Goal: a band gap of 0.34 eV for GePbSeS (Pmn2_1), within 0.01 eV, set by shear strain between [001] and [100]. All runs are PBEsol calculations in VASP 6.6.1. The answer must come from runs at 0, +1.5, +3 and +4.5 %, since these are the only settings that can be computed.

The search begins at 0 %, with a result of 0.31 eV.

The opening run at the end of the available range fell short of the target. With one side excluded, +1.5 % is tried next. It gives 0.33 eV.

The target is met within the tolerance, which ends the search.